## Locating a given band gap among crystals of four elements

A search was made among 9 crystals of four elements for a band gap of 4.915 eV, within 0.100 eV, with each candidate calculated in turn using PBE in ABINIT. Structural relaxation had been carried out separately, with LDA, prior to these calculations. The following table gives the mean atomic mass of each candidate, which was known before the search began.

| candidate | structure | mean atomic mass (u) |
|---|---|---|
| KLi4TaO5 | P-1 | 29.8 |
| HgPbTeSe | P3m1 | 153.6 |
| HfTiNbN3 | P3m1 | 60.2 |
| Sr2NbAlO6 | P4/mmm | 39.1 |
| TiAlWC | P-3m1 | 67.7 |
| BaScO2F | P4/mmm | 46.7 |
| ScZnInO4 | R3m | 41.3 |
| CsSc3Au2Te6 | C2/m | 118.9 |
| GaInAg2Te4 | I-4 | 113.8 |

Earlier work on crystals of four elements had shown a general tendency for a higher mean atomic mass to accompany a smaller band gap, and the search followed this tendency.

The first calculation, for BaScO2F, yielded 3.231 eV. The value lay below the target, so the search moved to a lower mean atomic mass. For KLi4TaO5, with 29.8 u, the calculation gave 4.914 eV. The crystal was therefore the one sought, and the search concluded.